## Solution: choosing one of the crystals of space group P4mm that contain platinum by its transverse speed of sound

Problem: which of 8 crystals of space group P4mm that contain platinum has a transverse speed of sound of 3.098 km/s, within 0.050 km/s? I calculate the transverse speed of sound with MACE-MPA-0 in MACE 0.3.16, one candidate at a time.

Below is the mean atomic mass of every candidate, known before the search.

```json
[
  {"candidate": "FeNi4Pd2Pt", "mean atomic mass (u)": 87},
  {"candidate": "CoCuPtMo9", "mean atomic mass (u)": 98},
  {"candidate": "Al5Co2PtRu2", "mean atomic mass (u)": 65},
  {"candidate": "TiPdPt2", "mean atomic mass (u)": 136},
  {"candidate": "Hf2ZnPt", "mean atomic mass (u)": 154},
  {"candidate": "MnFe7Ni5Pt", "mean atomic mass (u)": 67},
  {"candidate": "CuPtRuMo9", "mean atomic mass (u)": 102},
  {"candidate": "Cu2AgPt", "mean atomic mass (u)": 108}
]
```

I choose using a trend from earlier results for crystals of space group P4mm that contain platinum: where the mean atomic mass is higher, the transverse speed of sound is mostly lower. First I calculate CoCuPtMo9: 2.058 km/s. To bring the value up I need a lower mean atomic mass, so I calculate Al5Co2PtRu2 (65 u) and find 3.467 km/s. Linear estimate: a mean atomic mass of about 74 u. Among the remaining crystals MnFe7Ni5Pt is closest, with 67 u, and I find 3.030 km/s. After three runs, the results and the rule that guided the search place the wanted crystal at a mean atomic mass between 65 u and 67 u. None of the candidates I have not yet tried has a mean atomic mass in that range, so the search ends without a match. The closest result I obtained was that of MnFe7Ni5Pt, at 3.030 km/s.